Search over the share of Ni replaced by Ag for a target volume per atom of AlNi (CsCl type)

Using r2SCAN in the unnamed plane-wave code, we searched for the share of Ni replaced by Ag at which the volume per atom of AlNi (CsCl type) came to 14.464 Å³, within 0.400 Å³. We were able to run the calculations at 0, 25, 50, 87.5 and 100 % and at no other settings.

The first setting tried was 87.5 %, and the result was 15.636 Å³.

The value was above the target. Since one run could not show the direction, a second run was made at 25 %, which gave 12.803 Å³.

A linear estimate based on the last two runs gave about 62 %. The run at the nearest available setting, 50 %, gave 13.832 Å³.

No setting met the tolerance. Neighbouring settings 50 % and 87.5 % gave results on either side of 14.464 Å³, yet both were too far from it. Of the two, 50 % came closest with 13.832 Å³. Interpolating linearly between them gave an estimate of about 63 %.